### Finding the biaxial strain in the (001) plane at which Zr3GeO8 (I-42m) reaches a wanted density

For Zr3GeO8 (I-42m), we ask which biaxial strain in the (001) plane gives a density of 5.97 g/cm³, with a tolerance of 0.01 g/cm³, and answer it with PBEsol runs in VASP. Runs can be performed at 0, +0.8, +1.6 and +2.4 %, but not at any intermediate setting.

Starting at +1.6 %, we obtain 5.91 g/cm³.

Given that stretching a crystal usually lowers its density, we step from a result that is too low to +0.8 %. There we find 5.97 g/cm³. The result falls within the tolerance, and no further runs are needed.